Which of 12 crystals that contain cobalt has a volume per atom of 12.293 Å³, to within 0.200 Å³? We calculate the volume per atom for one candidate at a time, using MACE-MPA-0 in MACE 0.3.16.

The mean atomic mass is already known for all the candidates. It is listed below.

<table>
<tr><th>candidate</th><th>mean atomic mass (u)</th></tr>
<tr><td>MgCo2O4 (Pmmn)</td><td>29.5</td></tr>
<tr><td>LiCoF4 (P2_1/c)</td><td>23.6</td></tr>
<tr><td>Nb3Co3SiGe2 (P-6)</td><td>69.9</td></tr>
<tr><td>Al2CoCu3 (P4mm)</td><td>50.6</td></tr>
<tr><td>Ga3Co (P4_2/mnm)</td><td>67.0</td></tr>
<tr><td>Co2Ni2SiGe (P-6m2)</td><td>56.0</td></tr>
<tr><td>Al2CoPt (P2_1)</td><td>77.0</td></tr>
<tr><td>CaCdCo4O8 (F-43m)</td><td>36.9</td></tr>
<tr><td>TiCo2Ge (Heusler)</td><td>59.6</td></tr>
<tr><td>In3CoCu (P3m1)</td><td>93.4</td></tr>
<tr><td>AlCo2 (cubic Laves)</td><td>48.3</td></tr>
<tr><td>AlCoMo (P31m)</td><td>60.6</td></tr>
</table>

For crystals that contain cobalt, earlier results suggest that the volume per atom is mostly larger where the mean atomic mass is higher. This is our guide in choosing the next candidate. We start with Al2CoPt, whose volume per atom comes out as 13.479 Å³. Too high. Following the rule of thumb, we move to a lower mean atomic mass and try Ga3Co (67.0 u), which gives 15.654 Å³. For Ga3Co, the result moved away from the target, not towards it. The mean atomic mass clearly does not tell the whole story, so the search goes on. Since the value is too high, we look for a lower mean atomic mass. CaCdCo4O8 has 36.9 u, and its result is 11.169 Å³. The last two results define a straight line that reaches the target at a mean atomic mass of about 44.4 u. AlCo2, with 48.3 u, is the closest of the remaining crystals, and it gives 12.018 Å³. If we draw a straight line through the last two results, the target falls at a mean atomic mass of roughly 52.0 u. The closest remaining candidate is Al2CoCu3 (50.6 u), which gives 12.260 Å³. That falls within the tolerance, so the search among the crystals is complete.